Finding the right biaxial strain in the (0001) plane for the minimum direct gap of Al2GaInO6 (R3)

In this part we want to find the biaxial strain in the (0001) plane at which the minimum direct gap of Al2GaInO6 (R3) reaches 4.424 eV, within 0.020 eV. To answer this we ran calculations with HSE06 in the unnamed plane-wave code. Before these calculations, the crystal structures had been relaxed with PBE. Our choice was restricted to the settings we could actually run, which were 0, +1, +2 and +3 %.

The first run, at 0 %, gives 4.560 eV. The value from the first run, at the extreme setting, was too high. With only one direction left to go, we moved on to +2 %. This run gave 4.296 eV. The linear estimate from the last two runs is about +1.0 %. We used +1 %, the nearest available setting, which gives 4.435 eV. This meets the target of 4.424 eV within the tolerance, which ends the search.